## Screening films with (010) faces for a target minimum direct gap

This section follows a search through 11 films with (010) faces for a minimum direct gap of 2.02 eV, with a tolerance of 0.10 eV, where each candidate was calculated in turn with PBEsol in VASP 6.6.1.

The following table gathers the mean nearest-neighbour distance of the candidates, taken from earlier calculations.

| candidate | crystal structure | film | mean nearest-neighbour distance (Å) |
|---|---|---|---|
| LuTaO4(010) | P2/c | 10.8 Å | 1.9535 |
| Al3As2P(010) | Cc | 17.9 Å | 2.3892 |
| GaIn4As4P(010) | Imm2 | 8.4 Å | 2.5519 |
| ZrS2(010) | P2_1/c | 9.5 Å | 2.4526 |
| SnSiO4(010) | P2_1/c | 6.8 Å | 1.7855 |
| Sc4AlInN6(010) | C2/m | 9.4 Å | 2.0673 |
| Al2Ga3AsP4(010) | Cm | 3.9 Å | 2.3022 |
| Ga5As3P2(010) | Cm | 3.9 Å | 2.3369 |
| Al3Ga3Sb2As3P(010) | Cm | 18.4 Å | 2.4467 |
| CaC2(010) | C2/c | 4.1 Å | 1.6486 |
| AlIn2P3(010) | Cc | 3.5 Å | 2.3933 |

Among films with (010) faces, a larger mean nearest-neighbour distance has mostly gone along with a smaller minimum direct gap in earlier results, which served as a guide in this search. The first candidate is Al3As2P(010), whose minimum direct gap comes out as 1.32 eV. Being too low, the result leads to Al2Ga3AsP4(010), a candidate with a smaller mean nearest-neighbour distance of 2.3022 Å. Its calculation gives 2.02 eV. This is the crystal the search was looking for, so no further candidates were examined.